### Finding the biaxial strain in the (001) plane for a target strain normal to the plane in NbW3SeS7 (Pm)

For NbW3SeS7 (Pm), the biaxial strain in the (001) plane is varied until the strain normal to the plane reaches -0.449 %, within 0.070 %. Each value comes from GFN1-xTB in tblite 0.8.0. Settings available for runs: -2, -1, +1 and +2 %. Intermediate values are not covered.

Starting at -1 %, the result is 0.316 %. The value so far is too high. Since a crystal that is stretched in a plane usually gets thinner across it, the next setting is +2 %, which gives -0.642 %. A straight line through the last two runs reaches the target at about +1.4 %. The nearest available setting is +1 %, which gives -0.316 %. The search ends without a match. The target of -0.449 % falls between the results of the neighbouring settings +1 % and +2 %, and both miss it by more than the tolerance. +1 % comes closest, at -0.316 %. Linear interpolation puts the target near +1.4 %.

The table below lists all runs described above, in the order in which they were made.

| strain (%) | normal strain (%) |
|---|---|
| -1 | 0.316 |
| 2 | -0.642 |
| 1 | -0.316 |